Goal: an elastic constant C13 of 29.61 GPa ± 0.40 GPa for NaYS2 (R-3m), by varying the pressure. Calculations: PBEsol, VASP. The available settings are 0, 0.5, 1 and 2 GPa, and no others.

At 0.5 GPa: 27.56 GPa. Too low, but which way to go is not yet known. At 2 GPa: 34.15 GPa. Drawing a straight line through the last two results gives roughly 0.97 GPa. The closest setting, 1 GPa, yields 29.71 GPa. The target of 29.61 GPa is met within the tolerance, and the search stops here.

In order, the runs were as follows.

| pressure (GPa) | C13 (GPa) |
|---|---|
| 0.5 | 27.56 |
| 2 | 34.15 |
| 1 | 29.71 |